### Dependence of the transverse strain of CoWSi (Amm2) on the strain along [010] under uniaxial stress

This section determines the strain along [010] under uniaxial stress that brings the transverse strain of CoWSi (Amm2) to 0.268 %, to within 0.040 %, using PBE as implemented in VASP. Calculations are available only at the settings -1.6, -0.8, +0.8 and +1.6 %.

The initial run is made at +1.6 % and gives -0.363 %. The value so far is too low. Since a crystal that is stretched in one direction usually shrinks across it, the next run used +0.8 %, which gave -0.184 %.

The value moved toward the target without reaching it. Continuing in the same direction, a run at -0.8 % gives 0.188 %. A further step in the same direction is needed, as the target was not yet reached. At -1.6 %, the result is 0.382 %. No available setting meets the tolerance. The settings -1.6 % and -0.8 % are neighbours, and the target of 0.268 % lies between their results, but neither result is close enough. The closer of the two is -0.8 %, with 0.188 %. A straight line between the two results reaches the target at about -1.13 %.